Screening of crystals of space group R-3m for a target density

One of 9 crystals of space group R-3m is to be identified whose density comes to 5.8 g/cm³, within 0.2 g/cm³. The candidates are calculated in turn with LDA in CP2K.

The table below gives the known mean atomic mass of every candidate.

```
candidate  mean atomic mass (u)
Cu                           64
Ga2Bi2Te3                   134
In2Te3                      122
CdSnS2                       74
MgS2                         29
Zr2CO                        53
NaTlS2                       73
B4PN3                        15
In2S3                        65
```

For crystals of space group R-3m, previous calculations indicate that the density is mostly higher where the mean atomic mass is higher. The candidates are selected on this basis. The first calculation, for MgS2, yields a density of 2.4 g/cm³. Too low a result calls for a higher mean atomic mass. The candidate CdSnS2, at 74 u, gives 5.7 g/cm³. The target is met by CdSnS2, whose result is 5.7 g/cm³. In all, two runs were required.